### Finding a crystal with a target formation energy among crystals of space group P4/mmm

The task is to find, among 12 crystals of space group P4/mmm, a crystal with a formation energy of -2.892 eV/atom within 0.100 eV/atom. We calculate one candidate after another with r2SCAN, using VASP 6.6.1.

The table below lists the known mean atomic mass of each candidate.

| candidate | mean atomic mass (u) |
|---|---|
| HfPbSO2 | 90 |
| Ba2ScTaO6 | 60 |
| Ba2TaInO6 | 67 |
| Ta5W4Mo | 174 |
| SrAl2SnO6 | 36 |
| CsNb2BiO7 | 58 |
| In6Pt | 126 |
| Ta2Nb2CN3 | 75 |
| CaTiAl2O6 | 24 |
| FePt | 125 |
| TaNb2AlW4 | 141 |
| LaTiSeO2 | 60 |

To choose the next candidate, I rely on earlier results for crystals of space group P4/mmm: those with a higher mean atomic mass mostly have a higher formation energy. We start with SrAl2SnO6, whose formation energy comes out at -2.545 eV/atom. With the result above the target, we turn to a lower mean atomic mass. The candidate CaTiAl2O6 has a mean atomic mass of 24 u and gives -2.937 eV/atom. The search stops here, after two runs, because this crystal meets the target closely enough.